Finding a crystal with a chosen ionisation energy among films with (0001) faces that contain oxygen

We have 8 films with (0001) faces that contain oxygen and want the one whose ionisation energy is 8.8 eV, give or take 0.1 eV. Each candidate is calculated separately with PBE+D3(BJ) in GPAW. The crystal structures were relaxed beforehand with PBEsol, not with the method used for these values.

Earlier calculations give the following band gaps for the candidates:

| candidate | crystal structure | film | band gap (eV) |
|---|---|---|---|
| Si2SO3(0001) | – | 7 Å, S at the surface | 2.93 |
| CO2(0001) | – | 8 Å, O at the surface | 5.35 |
| Si2SeO3(0001) | – | 7 Å, Se at the surface | 2.40 |
| Al2O3(0001) | R-3c | 6.5 Å | 5.13 |
| C5S2O8(0001) | – | 8 Å, S at the surface | 2.52 |
| GeO2(0001) | P3_121 | 7.6 Å | 2.84 |
| SiO2(0001) | P3_221 | 5.5 Å | 3.60 |
| Se2C5O8(0001) | – | 8 Å, Se at the surface | 1.51 |

Earlier results for films with (0001) faces that contain oxygen show that those with a larger band gap mostly have a higher ionisation energy. That is a useful guide when choosing the next candidate.

1. First up is Al2O3(0001), with an ionisation energy of 7.0 eV.
2. To bring the value up, the next candidate needs a larger band gap. That is CO2(0001), with 5.35 eV, which gives 8.8 eV.

So this crystal is the one, found after two runs.